## Target density: a search through crystals of space group I4/mmm

Target: a density of 5.149 g/cm³, within 0.300 g/cm³. Candidates: 12 crystals of space group I4/mmm. Each is calculated in turn with PBE in the unnamed plane-wave code. Known mean atomic masses of the candidates:

```
candidate  mean atomic mass (u)
GaCd2                     98.18
TaSi5B2                   42.87
Sn4SeS3                   81.25
Sc3BP2                    34.60
Na3TlCl4                  51.89
MgZrH4                    19.93
TaH4                      37.00
ZnH5                      11.74
TiSn2                     95.10
LaPb2                    184.44
MgTl2S2                   99.44
TaPb2                    198.45
```

The choice of candidates relies on earlier results for crystals of space group I4/mmm. There, the density mostly rises with the mean atomic mass. Those with a higher mean atomic mass mostly have a higher density.

1. GaCd2 is calculated first. It gives 7.301 g/cm³.
2. The last result is too high. A crystal with a lower mean atomic mass is next. This is TaSi5B2, with a mean atomic mass of 42.87 u. It gives 4.122 g/cm³.
3. The target should lie near a mean atomic mass of 60.74 u, by a straight line through the last two results. Na3TlCl4 has 51.89 u, the nearest value left. The calculation gives 3.196 g/cm³.
4. Against expectation, Na3TlCl4 moved the result away from the target. The mean atomic mass does not explain everything. Since the value is too low, Sn4SeS3 follows. Its mean atomic mass of 81.25 u is higher. The calculation gives 5.238 g/cm³.

This is the crystal looked for. The search concludes.